At which biaxial strain in the (001) plane does the mean nearest-neighbour distance of Co3S4 (Fd-3m) reach 2.130 Å, within 0.001 Å? Calculations with PBEsol in SIESTA answer this. Each run must use one of the following settings: -2, -1, 0, +1 and +2 %.

The first run, at 0 %, gives 2.138 Å. With the value too high, the search moves toward -2 % because stretching a crystal usually moves its atoms apart. That run gives 2.123 Å. Drawing a straight line through the last two runs puts the target at about -1.1 %. The run at -1 %, nearest to it, gives 2.130 Å. That is close enough to 2.130 Å, and no further runs are made.